For SiC (P6_3mc), we looked for the pressure at which the volume per atom was 9.97 Å³, give or take 0.02 Å³. We ran PBEsol in VASP at one setting after another. We restricted ourselves to 0, 3, 6 and 9 GPa, because no calculations could be carried out at any other setting.

At 0 GPa, the first calculation gave 10.35 Å³. We were too high at this stage. Since pressure lowers the volume per atom, we moved to 6 GPa, on the side that should correct this. That run gave 10.09 Å³.

A linear estimate from the last two runs put the target near 8.8 GPa. We used 9 GPa, the closest setting we could take, and obtained 9.97 Å³. This was within the tolerance, so the search stopped here.